Tuning the Fermi velocity of VRh3 (Cu3Au type) by strain along [001] under uniaxial stress

The question is at which strain along [001] under uniaxial stress the Fermi velocity of VRh3 (Cu3Au type) comes to 4.69 ×10⁵ m/s to within 0.01 ×10⁵ m/s. It is answered by calculations with PBEsol in SIESTA 5.4.2. The protocol allows calculations at 0, +0.8, +1.6 and +2.4 % and at no intermediate or further settings.

The first run is made at 0 % and gives 4.81 ×10⁵ m/s. The first run used an end setting of the range and its result was too high, so only settings on one side remain. The next is +0.8 %, which gives 4.79 ×10⁵ m/s. The change was in the right sense but too small. A run further along, at +2.4 %, yields 4.68 ×10⁵ m/s. This is within the tolerance, and the search ends. Exactly 4.69 ×10⁵ m/s would, by interpolation, correspond to about +2.255 %.